**The pressure at which LaCuNCl (R3m) reaches a target lattice parameter c**

The question was at which pressure the lattice parameter c of LaCuNCl (R3m) comes to 20.1494 Å, within 0.0200 Å. We answered it with PBE calculations in GPAW. The calculations are limited to 0, 1.5, 3 and 6 GPa.

The initial run at 0 GPa resulted in 20.2475 Å. So far the result is too high. It is known that pressure usually shortens the lattice parameters. The search therefore moves to 3 GPa. There the value is 20.0576 Å. Drawing a straight line through the last two results gives about 1.5 GPa for the target. The closest setting available, 1.5 GPa, gave 20.1440 Å. This meets the tolerance. In total, the search required three runs.